Searching crystals of four elements for a crystal with a wanted minimum direct gap

We search 16 crystals of four elements for one with a minimum direct gap of 5.3 eV (to within 0.2 eV), calculating candidates one by one with PBE+D3 in Quantum ESPRESSO 7.5. The geometries used here come from earlier relaxations with PBE. The table below gives the known mean atomic mass of every candidate.

```
candidate	structure	mean atomic mass (u)
Ga2InBiO6	R3	56
ZnPbTeSe	R3m	120
Li2ZnCdP2	P-4m2	42
BaIn2SbP	P6_3mc	104
Na7AgB4O10	P1	21
Mg2GeSnO6	R3	34
AlGaInAs3	Imm2	73
LiSiNO	Pca2_1	16
InGaZnO4	R3m	45
Al4In4SbAs7	Pm	76
NaAgIBr	R3m	84
LuAl2GaO6	R3	39
RbAgIBr	R3m	100
Na7LiB4O10	P1	17
Al2Ga2InAs5	Imm2	68
Zn4HgTeSe4	Imm2	91
```

Among crystals of four elements, a higher mean atomic mass has mostly gone with a smaller minimum direct gap in earlier results. We use this to pick candidates.

Starting with Zn4HgTeSe4, we obtain a minimum direct gap of 0.4 eV. The result is below the target. Next is LiSiNO, with a lower mean atomic mass of 16 u, giving 5.4 eV. This is the crystal we were after, which completes the search.